Finding the pressure that gives TiCo2Sn (Heusler) a chosen lattice parameter a

We want to find the pressure at which TiCo2Sn (Heusler) has a lattice parameter a of 6.053 Å, with a tolerance of 0.003 Å. To do this, we run PBE calculations in GPAW 26.7.0 at several settings. Only a fixed set of settings is available for the runs, namely 0, 1.5, 3 and 4.5 GPa.

A first run at 0 GPa returns 6.088 Å.

The result so far is too high. Since pressure usually shortens the lattice parameters, the next setting should lie on the side that corrects this, so we ran 1.5 GPa, which gave 6.070 Å.

Assuming the result changes linearly through the last two runs, the target lies at about 2.9 GPa. Using the nearest possible setting, 3 GPa, we obtain 6.053 Å.

That is close enough to the target of 6.053 Å, and no further runs were needed. In total the search took three runs.